# Screening sheets that contain tellurium for a target energy above the bulk

This search looks among 10 sheets that contain tellurium for one whose energy above the bulk is 0.55 J/m² within 0.01 J/m², calculating candidates one by one with PBE+D3(BJ) in VASP. Values of the mean nearest-neighbour distance from earlier calculations are available for all candidates and appear in the table that follows.

| candidate | form | mean nearest-neighbour distance (Å) |
|---|---|---|
| Bi3SbTe3S3 | single layer | 2.893 |
| Mo2Te3Se | 2 layers | 2.657 |
| NbFeTe3 | single layer | 2.664 |
| LaLuTe6 | 2 layers | 3.110 |
| NbSnTe2Se2 | 2 layers | 2.671 |
| Mn4TeSe3 | single layer | 2.392 |
| HfTaTe2Se2 | single layer | 2.684 |
| Bi4Sb2Te6Se3 | 2 layers | 2.990 |
| TiVTe2Se2 | single layer | 2.574 |
| SbAsTeSe2 | single layer | 2.771 |

Since earlier results for sheets that contain tellurium show a larger mean nearest-neighbour distance mostly accompanying a lower energy above the bulk, the search among them relied on this tendency.

The first candidate is Mo2Te3Se, whose energy above the bulk comes out as 0.58 J/m². To bring the result down, we choose a crystal with a larger mean nearest-neighbour distance, SbAsTeSe2 at 2.771 Å, which gives 0.45 J/m². From the last two results, a linear estimate suggests a mean nearest-neighbour distance of about 2.683 Å. Among the remaining crystals, HfTaTe2Se2 (2.684 Å) lies nearest and gives 0.56 J/m². Its value matches the target of 0.55 J/m² within the tolerance, so this crystal is the one the search was looking for.